The question is at which biaxial strain in the (001) plane the volume per atom of BiSCl (Pnma) reaches 25.785 Å³, within 0.030 Å³. We answer it with PET-OMat-S+D3(BJ) calculations in UPET 0.3.1. In this protocol, the allowed settings are fixed to -1.5, 0, +1.5 and +3 %. Intermediate settings cannot be run.

The first run, at 0 %, gives 25.277 Å³.

Known from physics: stretching a crystal usually gives it more volume. With the current value too low, the search moves to +3 % and obtains 25.773 Å³. The result is within the tolerance, which completes the search. In total we made two runs.